The aim is to find which of 12 crystals of three elements has a volume per atom of 12.595 Å³, within 0.300 Å³. The volume per atom is calculated with PBE in GPAW 26.7.0, one candidate at a time. The table lists each candidate together with its mean atomic mass, which is already known.

| candidate | structure | mean atomic mass (u) |
|---|---|---|
| SnPbO3 | cubic perovskite | 75 |
| AlCuF4 | R-3m | 28 |
| HfTiGe2 | Cmmm | 93 |
| Al3Ni5Ge2 | P4/mmm | 52 |
| Ni2TeSe | P-3m1 | 81 |
| CaMg2As2 | P-3m1 | 48 |
| ScNbC2 | P4/mmm | 40 |
| ScCoTe | half-Heusler | 77 |
| Si2GeC | P6_3mc | 35 |
| Zr3HfO8 | Amm2 | 48 |
| Pd5SnPb | R3m | 123 |
| Y2Ti2O7 | Fd-3m | 35 |

Earlier results for crystals of three elements show that those with a higher mean atomic mass mostly have a larger volume per atom. This guides the choice of candidates. For the first candidate, Zr3HfO8, the calculated volume per atom is 11.414 Å³. The value falls short of the target. The next choice is Al3Ni5Ge2, which has a higher mean atomic mass of 52 u, and the calculation gives 12.473 Å³. This crystal meets the target of 12.595 Å³ within the tolerance, and the search ends after two runs.